### Tuning the volume per atom of GaAgO2 (R-3m) through the share of Ga replaced by La

At which share of Ga replaced by La does the volume per atom of GaAgO2 (R-3m) reach 18.9 Å³, within 0.3 Å³? Calculations with PBEsol in the unnamed code are used to find out. Results can be obtained at 0, 33.3, 66.7 and 100 %, but not at intermediate settings.

Run one is made at 0 % and gives 11.9 Å³. A value too low at the extreme setting leaves settings on one side only. Of these, 66.7 % comes next. Its result is 16.3 Å³. The direction was right and the step too short. At 100 %, further on, the value is 18.9 Å³. The search ends here, after three runs. The result is within the tolerance.